Dependence of the volume per atom of SnS2 (CdI2 type) on the biaxial strain in the (0001) plane

At what biaxial strain in the (0001) plane does the volume per atom of SnS2 (CdI2 type) come to 22.753 Å³, within 0.020 Å³? To find out, calculations were run with PBE+D3(BJ) in VASP. Calculations are available only at the settings -1, -0.5, 0, +0.5 and +1 %.

At 0 %, the first calculation yields 22.515 Å³. The value so far is too low. Since stretching a crystal usually gives it more volume, the next run used +1 %, which gave 22.755 Å³. The result falls within the tolerance, which ends the search after two runs. Between the runs, an interpolated estimate gives about +0.992 % as the setting for exactly 22.753 Å³.